# Finding the strain along [110] under uniaxial stress that gives TaRu3 (Cu3Au type) a chosen density

We want to know at which strain along [110] under uniaxial stress the density of TaRu3 (Cu3Au type) comes to 13.735 g/cm³, allowing a deviation of 0.004 g/cm³. Calculations with r2SCAN in VASP 6.6.1 give the answer. You may choose only among 0, +0.5, +1 and +1.5 %, since no other settings can be run.

As a starting point, we take 0 %. The result is 13.794 g/cm³. We know that stretching a crystal usually lowers its density. With the current value too high, this points to +1 % as the next setting, which gives 13.738 g/cm³. With this result close enough to 13.735 g/cm³, the search ends after two runs.